## Search over biaxial strain in the (001) plane for a wanted volume per atom of Si2SnC3 (I-4m2)

At which biaxial strain in the (001) plane would the volume per atom of Si2SnC3 (I-4m2) come to 12.4 Å³, within 0.1 Å³? This was determined by SCAN calculations in VASP 6.6.1. Runs were possible only at the following settings: -2.4, -1.2, 0, +1.2 and +2.4 %.

The search began at +1.2 %, which gave 12.2 Å³.
The current value was too low, and stretching a crystal usually gives it more volume. Accordingly, +2.4 % was chosen as the next setting. Its run gave 12.4 Å³.
This met the tolerance, and no further runs were needed. In total, two runs were made.